This memo describes a search among 12 crystals that contain silicon for a crystal whose elastic constant C33 is 125.06 GPa, within 10.00 GPa. Each candidate is calculated in turn with PET-MAD-S 1.6 in UPET. The following table gives the mean nearest-neighbour distance of the candidates, based on earlier calculations.

```
candidate  structure  mean nearest-neighbour distance (Å)
V6AlSiC4       P-6m2                                 2.12
MgHfSi      P6_3/mmc                                 2.72
Si7SnC8          R3m                                 1.89
SiGe9            R3m                                 2.44
ZrSiN2        P4/mmm                                 2.23
TiSiGe2        P-4m2                                 2.44
TaNbSi2         R-3m                                 2.55
SiGe2Pb          R3m                                 2.49
Ca2Si3B          R32                                 2.35
Si3Pb3N8          R3                                 1.83
SiGeC6         P-4m2                                 1.70
Na2PtSi2       P-3m1                                 2.53
```

Since earlier results for crystals that contain silicon mostly pair a larger mean nearest-neighbour distance with a lower elastic constant C33, the mean nearest-neighbour distance of each candidate serves as a guide to its elastic constant C33. The first candidate is Ca2Si3B, and its elastic constant C33 comes out at 158.68 GPa. The result is above the target. We therefore move to a crystal with a larger mean nearest-neighbour distance, namely SiGe9 (2.44 Å), which gives 125.71 GPa. This crystal meets the requirement, and the search ends here.